## Matching a required effective electron mass within a set of crystals of three elements

We now seek, among 9 crystals of three elements, a crystal with an effective electron mass of 0.08 mₑ, allowing 0.01 mₑ. The effective electron mass is obtained with vdW-DF-C09 in SIESTA 5.4.2 for one candidate after another. The table below lists the band gap of each candidate, as known from earlier calculations.

| candidate | band gap (eV) |
|---|---|
| MgGeN2 (R-3m) | 2.07 |
| Cd4HgSe5 (Cm) | 0.30 |
| CdZnS2 (P3m1) | 1.35 |
| Cd2SeS (P3m1) | 0.68 |
| HfPbO3 (cubic perovskite) | 2.36 |
| MgHgO2 (R-3m) | 1.69 |
| Tl2MoO6 (P-31m) | 0.85 |
| ZrSi3O8 (C2/m) | 2.93 |
| Zn3TeSe2 (I-4m2) | 1.03 |

For crystals of three elements, previous results indicate that the band gap and the effective electron mass tend to rise together, those with a larger band gap mostly having a larger effective electron mass. We use this to pick candidates.

First we calculate CdZnS2, which gives 0.14 mₑ.

This is too high, so the next candidate should have a smaller band gap: Zn3TeSe2, with a band gap of 1.03 eV. It gives 0.08 mₑ.

This crystal satisfies the search, which ends here after two runs.